A target band gap among crystals of space group I-42d

One of 14 crystals of space group I-42d is to be found whose band gap is 3.84 eV, to within 0.10 eV. PBE+D3 calculations in CP2K treat one candidate at a time.

Earlier calculations give the formation energy of each candidate:

| candidate | formation energy (eV/atom) |
|---|---|
| MgCdTe2 | -0.6798 |
| SnTe2 | -0.0732 |
| SnO2 | -1.1915 |
| CdSiAs2 | -0.1482 |
| LiInSe2 | -0.9265 |
| MgCdSe2 | -0.9230 |
| ZnBi2S4 | -0.5023 |
| ZnCl2 | -1.2491 |
| KInSe2 | -0.9552 |
| CuInS2 | -0.6018 |
| InAgSe2 | -0.4370 |
| GaAgTe2 | -0.2695 |
| CdBi2S4 | -0.4900 |
| SnSe2 | -0.2793 |

Guide: among crystals of space group I-42d, earlier results link a higher formation energy with a smaller band gap in most cases.

1. InAgSe2 is calculated first and gives 0.00 eV.
2. The value falls short of the target, so the choice moves to a lower formation energy. ZnCl2 (-1.2491 eV/atom) gives 3.91 eV.

This matches the target of 3.84 eV, so this crystal is the one sought. The search ends after two runs.